Screening crystals with the rock-salt structure for a target maximum zone-centre phonon frequency without LO shift

Which of 9 crystals with the rock-salt structure has a maximum zone-centre phonon frequency without LO shift of 499.3 cm⁻¹, within 20.0 cm⁻¹? The maximum zone-centre phonon frequency without LO shift is calculated for one candidate at a time with rev-vdW-DF2 in CP2K.

For each candidate, the volume per atom has already been calculated. These values are as follows.

| candidate | volume per atom (Å³) |
|---|---|
| CaSe | 25.902 |
| YSb | 29.774 |
| PbSe | 30.368 |
| ZrN | 12.138 |
| SrSe | 30.964 |
| PbTe | 35.968 |
| LaSe | 28.414 |
| HfC | 12.397 |
| ZnSe | 19.275 |

Earlier results for crystals with the rock-salt structure show that those with a larger volume per atom mostly have a lower maximum zone-centre phonon frequency without LO shift. This relation guides the choice of the next candidate.

For the first candidate, PbTe, the maximum zone-centre phonon frequency without LO shift comes out as 31.9 cm⁻¹. The last value being too low, HfC follows, with a smaller volume per atom of 12.397 Å³. It returns 428.3 cm⁻¹. Being too low, the last result points to a smaller volume per atom. ZrN, with 12.138 Å³, is calculated next and gives 493.9 cm⁻¹. This crystal therefore meets the requirement, and the search concludes after three runs.